## The biaxial strain in the (11-20) plane at which NiBi (NiAs type) reaches the wanted volume per atom

In this part we want to find the biaxial strain in the (11-20) plane at which the volume per atom of NiBi (NiAs type) reaches 19.75 Å³, within 0.03 Å³. To answer this we ran calculations with MACE-MPA-0 in MACE. The runs were limited to -1.6, -0.8, 0, +0.8 and +1.6 %, so no other settings were available to us.

The run at +0.8 % comes out at 20.11 Å³. Since stretching a crystal usually gives it more volume and our value was too high, it made sense to try 0 % next. That run gave 19.94 Å³. A straight line through the last two runs reaches the target at about -0.89 %. The nearest setting we can use is -0.8 %, and it gives 19.77 Å³. This is close enough to 19.75 Å³, and we are done after three runs.